## Finding the strain along [100] under uniaxial stress that gives Ge2TeSe (Pmc2_1) a set minimum direct gap

The minimum direct gap of Ge2TeSe (Pmc2_1) depends on the strain along [100] under uniaxial stress. We look for the setting that gives 0.573 eV, within 0.010 eV. Each run uses rev-vdW-DF2 in Quantum ESPRESSO. We restrict the search to the settings we can compute, which are -3.6, -2.4, -1.2 and 0 %.

Run one uses -3.6 % and yields 0.654 eV. The first run used a setting at one end of the range and gave a value that is too high. Only settings on one side remain. The next run therefore uses -2.4 %, which gives 0.569 eV. This lies within the tolerance of the target, so the search ends. Between the runs, exactly 0.573 eV lies at about -2.46 %.